Target: a band gap of 1.35 eV (tolerance 0.03 eV) for CdS (zinc blende), to be reached by adjusting the share of S replaced by Se. Method r2SCAN, code VASP. The choice of setting is restricted to 0, 25, 50, 75 and 100 %.

Starting at 50 % gives 1.21 eV.

Since one run cannot show the direction, and the value is below the target, the next run is at 25 %. It yields 1.36 eV.

This is within the tolerance, and the search ends after two runs.

An interpolation between the runs gives about 26.7 % for exactly 1.35 eV.